Calculations with r2SCAN, performed in VASP, were used to establish at which strain along the line at right angles to a shortest lattice vector under uniaxial stress the minimum direct gap of ScSb3Te2Se4 (single layer) came to 1.363 eV within a tolerance of 0.006 eV. No settings other than 0, +1, +2 and +3 % could be used for the runs.

A first calculation was carried out at +2 % and gave 1.402 eV. Being too high, the result called for a second run, since one run alone did not indicate the direction. At 0 %, the value was 1.327 eV. A straight line through the last two results reached the target at about +1.0 %. The nearest available setting was +1 %, which gave 1.365 eV. The value was within the tolerance, so the search concluded after three runs.